### Finding among films that contain selenium a crystal with a given electron affinity

Which of 13 films that contain selenium has an electron affinity of 3.103 eV, within 0.050 eV? The electron affinity is calculated for one candidate at a time with r2SCAN in VASP 6.6.1.

The following table gives the band gap of the candidates, as obtained in earlier calculations.

```
candidate        crystal structure    film  band gap (eV)
Cd5TeSe2S2(100)              I-4m2   6.5 Å           1.57
GaAgSe2(110)                 I-42d   8.4 Å           1.79
Mg5Te3Se2(100)                C2/m   4.6 Å           2.02
Mg2SeS(100)                   Pmmn   9.4 Å           1.68
MgCdSe2(11-20)                 R3m  10.8 Å           2.34
Pb3Se2S(001)                  Immm  12.8 Å           1.22
ThSeO(100)                  P4/nmm   4.0 Å           3.22
NaCrSe2(11-20)                R-3m   7.3 Å           0.37
MgHgTeSe(11-20)                R3m   4.4 Å           2.44
Cd3SeS2(11-20)               P-3m1   7.7 Å           0.59
BeSe(110)              zinc blende   5.4 Å           2.38
ZnHgSeS(11-20)                P3m1   4.1 Å           2.42
Mg3Se2S(11-20)                P3m1   6.2 Å           3.28
```

Previous results for films that contain selenium point to a common trend, in which candidates with a larger band gap mostly have a smaller electron affinity. This trend is used to pick the next candidate.

The first calculation is for Pb3Se2S(001). Its electron affinity comes out as 3.624 eV.

The result is above the target. The search therefore moves to a crystal with a larger band gap, Mg5Te3Se2(100) (2.02 eV), which gives 3.562 eV.

To bring the value down, the next candidate should have a larger band gap. The choice is ThSeO(100), at 3.22 eV, which gives 3.101 eV.

The target of 3.103 eV is met by ThSeO(100), with a calculated value of 3.101 eV.